The strain along [11-20] under uniaxial stress that gives InAgO2 (R-3m) a chosen density

The task is to find a strain along [11-20] under uniaxial stress for InAgO2 (R-3m). At that strain along [11-20] under uniaxial stress, the density should be 7.24 g/cm³, within 0.01 g/cm³. Calculations with rSCAN in VASP answer this. The settings at which a calculation may be performed are restricted to -3, -2, -1 and 0 %.

A first calculation at -1 % gives 7.20 g/cm³.

So far the result was too low. It is known that stretching a crystal usually lowers its density. That pointed to -2 % as the next setting. The run gave 7.24 g/cm³.

The target is 7.24 g/cm³, and this is within the tolerance. We stop here.